To find out at which pressure the density of Bi2TeO6 (Cmce) equals 8.579 g/cm³ to within 0.050 g/cm³, a series of PET-OMat-S calculations was run in UPET 0.3.1. Only the settings 0, 3, 6 and 9 GPa were available for the runs.

The first run, at 9 GPa, gives 9.126 g/cm³. It is known that pressure raises the density. As the current value was too high, this pointed towards 6 GPa, and that run returned 8.935 g/cm³. A straight line through the last two runs reaches the target at about 0.4 GPa, so the next run was made at the nearest available setting, 0 GPa, which gives 8.497 g/cm³. With the target between the results for 0 GPa and 6 GPa, the setting 3 GPa, which lies between these two, was tried next and gives 8.724 g/cm³. Neither 0 GPa nor 3 GPa meets the tolerance, although the target of 8.579 g/cm³ lies between their results and the two settings are neighbours. The closest result is 8.497 g/cm³, from 0 GPa. Drawing a straight line between both results gives about 1.1 GPa for the target.